To establish the strain along [100] under uniaxial stress that gives NaMgBO3 (C2/c) a band gap of 3.566 eV (tolerance 0.004 eV), a series of PBE calculations was performed with VASP 6.6.1. Runs are available at -1, -0.5, 0, +0.5 and +1 % and at no other settings.

We began at −1 %, which yielded 3.654 eV. An extreme setting was used for the first run, and its value exceeded the target. The remaining candidates therefore all lay to one side of it. Moving to −0.5 % gave 3.633 eV. A straight line through the last two points reaches the target at about +1.10 %. The nearest available setting is +1 %, which gave 3.567 eV. The result is within the tolerance, and no further runs were needed. In total the search took three runs.

The table below lists all runs described above in the order in which they were carried out.

```
strain (%)  band gap (eV)
−1                  3.654
−0.5                3.633
1                   3.567
```